**A search among films with (010) faces for a given electron affinity**

The target is an electron affinity of 3.124 eV, within 0.100 eV. There are 14 films with (010) faces to choose from. Each is calculated in turn with PBE in GPAW 26.7.0. All structures come from an earlier relaxation with PBEsol.

For each candidate, earlier calculations provide the band gap. These values are given in the table.

```
candidate        crystal structure                     film  band gap (eV)
CsInTe3(010)                P2_1/c                   19.9 Å          1.115
Si2CSO(010)                     Cc                    9.3 Å          2.048
SrCl2(010)                    Pnnm                   16.6 Å          5.110
PtI2(010)                   P2_1/c                   12.8 Å          0.467
SiGeN2O(010)                    Cc                   11.3 Å          2.511
CdGeSnO4(010)                    –  10 Å, Ge at the surface          1.491
Au2O3(010)                    Fdd2                   12.8 Å          0.251
Ga2AsP(010)                     Cm                   17.6 Å          1.245
LiC(010)                      Immm                    4.8 Å          3.646
Si2N2O(010)                 Cmc2_1                   11.0 Å          3.262
ZrHfO4(010)                   Pmmn                    3.6 Å          3.651
Cd2SnO4(010)                     –  10 Å, Cd at the surface          0.668
Si5Sn(010)                    Imm2         11.9 Å, H-capped          0.599
ZnCd3HgTe5(010)                 Cm                    9.1 Å          1.391
```

Among films with (010) faces, a larger band gap mostly goes with a smaller electron affinity. This follows from earlier results and guides the search. Cd2SnO4(010) is the first candidate. It gives 5.207 eV. Too high. A crystal with a larger band gap is next. LiC(010) has 3.646 eV and gives 2.125 eV. A straight line through the last two points suggests a band gap of about 2.681 eV. The candidate left that comes nearest is SiGeN2O(010), with 2.511 eV. It gives 4.083 eV. By a linear estimate, the target needs a band gap of about 3.067 eV. Among the remaining crystals, Si2N2O(010) is closest at 3.262 eV. Its result is 3.092 eV. The target of 3.124 eV is met by Si2N2O(010), with 3.092 eV, after four runs.